A target c-axis lattice thermal conductivity at 300 K among crystals of space group P3m1

We search 13 crystals of space group P3m1 for a c-axis lattice thermal conductivity at 300 K of 4.7 W/(m K) within 1.0 W/(m K), calculating each candidate separately with PET-MAD-S 1.6 in UPET.

Each candidate already has a Debye temperature from earlier calculations. The table collects these values.

| candidate | elastic Debye temperature (K) |
|---|---|
| ScAlP2 | 315.34 |
| Si11Sn | 504.11 |
| Al3Ga3AsP5 | 444.58 |
| GaIn2SbAs2 | 232.10 |
| ZnBeS2 | 471.73 |
| Zn3Hg3Se2S4 | 207.14 |
| In6SbAs3P2 | 239.05 |
| Zn4Te2SeS | 261.06 |
| ScIn5N6 | 388.70 |
| Ga2InP3 | 364.36 |
| Zn3CdTe2Se2 | 216.97 |
| ZnHgS2 | 216.03 |
| Cd6SeS5 | 197.96 |

In earlier results, crystals of space group P3m1 whose Debye temperature is higher mostly show a c-axis lattice thermal conductivity at 300 K that is higher. The choice of candidates relies on this.

The first candidate is ScIn5N6, with a c-axis lattice thermal conductivity at 300 K of 32.2 W/(m K). Since the value is too high, we move to a lower Debye temperature and calculate Cd6SeS5 (197.96 K), which yields 5.2 W/(m K). This is the crystal the search looks for, so the search stops.